I looked for the pressure that gives LiMg (CsCl type) a volume per atom of 16.253 Å³, allowing 0.200 Å³ either way. The calculations use MEAM in LAMMPS 22 Jul 2025. The available runs cover 0, 1.5, 3 and 6 GPa and nothing in between.

The run at 0 GPa comes out at 19.773 Å³. At this point the value was too high, and it is known that pressure lowers the volume per atom. Following that, I tried 1.5 GPa, which gave 18.546 Å³.

The linear estimate from the last two points is 4.3 GPa. I take 3 GPa as the nearest available setting. It gives 17.598 Å³. A straight line through the last two runs reaches the target at about 5.1 GPa. The nearest setting available is 6 GPa, which gives 16.180 Å³. That is close enough, so no further runs were needed.

All runs described above are listed below in the order I made them.

| pressure (GPa) | volume per atom (Å³) |
|---|---|
| 0 | 19.773 |
| 1.5 | 18.546 |
| 3 | 17.598 |
| 6 | 16.180 |